### SiGe (P2_1/m): setting the strain normal to the plane by means of the biaxial strain in the (001) plane

To determine the biaxial strain in the (001) plane at which SiGe (P2_1/m) attains a strain normal to the plane of −1.25 %, within 0.30 %, a series of CHGNet 0.3.0 calculations was carried out in the chgnet package. Only the settings -2.4, -1.2, +1.2 and +2.4 % can be examined, as the runs are restricted to these values.

The search begins at −1.2 %, where the value is 1.56 %.

It is known that a crystal that is stretched in a plane usually gets thinner across it. As the result so far was too high, the search continued with +1.2 %, yielding −1.43 %.

That result falls within the tolerance, which brought the search to an end.

Exactly −1.25 % would correspond, by interpolation between the runs, to roughly +1.06 %.